### A wanted band gap among crystals that contain fluorine: work so far

This search covers 14 crystals that contain fluorine. The target is a band gap of 3.247 eV, with a tolerance of 0.400 eV, and I calculate the candidates singly with GLLB-SC in GPAW. Before these calculations, the structures had been relaxed with PBEsol.

The candidates are listed below with their known values of mean atomic mass.

```
candidate          mean atomic mass (u)
NaZnF3 (Pnma)                      29.1
SrCdF4 (P4/nmm)                    46.0
SrCaF4 (P4/mmm)                    33.9
Cs2InAgF6 (Fm-3m)                  60.2
KCaCO3F (P-6m2)                    22.6
MgCdHF3 (Cmcm)                     32.5
SrClF (P4/nmm)                     47.4
BaBrF (P4/nmm)                     78.7
HgF2 (fluorite)                    79.5
SrIF (P6_3/mmc)                    77.8
CdF2 (fluorite)                    50.1
AlGaAu6F12 (R-3m)                  75.3
ZnF2 (rutile)                      34.5
Li6MgF8 (Fm-3m)                    14.5
```

I used a trend from earlier results for crystals that contain fluorine. Those with a higher mean atomic mass mostly have a smaller band gap.

The first candidate is MgCdHF3, with a band gap of 7.101 eV. Above target, so the next candidate is Cs2InAgF6, with a higher mean atomic mass of 60.2 u. It gives 5.058 eV. The value is above the target. I therefore chose SrIF, with its higher mean atomic mass of 77.8 u, and got 6.398 eV. Against the rule of thumb, SrIF took the result further from the target. The mean atomic mass is clearly not the only factor, and the search goes on. Since the result is too high, I moved to HgF2, whose mean atomic mass is higher at 79.5 u. The result is 3.118 eV. This crystal is the one that matches the target of 3.247 eV, so the search is complete.